# HfSiSn2O8 (Cmmm): setting the mean nearest-neighbour distance by changing the biaxial strain in the (001) plane

At which biaxial strain in the (001) plane does the mean nearest-neighbour distance of HfSiSn2O8 (Cmmm) reach 1.9364 Å, within 0.0020 Å? Calculations with PBEsol in VASP answer this. Only the values -1.5, 0, +1.5 and +3 % can be sampled in the calculations.

The search begins at 0 %, which gives 1.9150 Å. The value so far is too low. We know that stretching a crystal usually moves its atoms apart. The next run therefore used +1.5 %. It gave 1.9267 Å. From a straight line through the last two points, the target lies at about +2.7 %. The run at +3 % gives 1.9357 Å. This value is close enough to the target. The search is complete after three runs.